### Finding the shear strain between [010] and [100] that gives GeSn (Fmmm) the wanted Fermi velocity

Let's find which shear strain between [010] and [100] brings the Fermi velocity of GeSn (Fmmm) to 8.73 ×10⁵ m/s, within 0.01 ×10⁵ m/s. The calculations use PW91 in FLEUR MaX-R8.1. Just so it's clear, the relaxation of the structures was done earlier, with PBE. We can only run the calculation at a fixed set of settings, namely 0, +0.75, +1.5 and +2.25 %.

Our first setting is 0 %, and it gives 8.77 ×10⁵ m/s.
So the opening run was at the edge of the range, and it gave too high a value. There is no room to go further out, which means every remaining candidate is on one side. We take +1.5 % next and get 8.72 ×10⁵ m/s.
Since this is within the tolerance of the target value, there is no need for another run.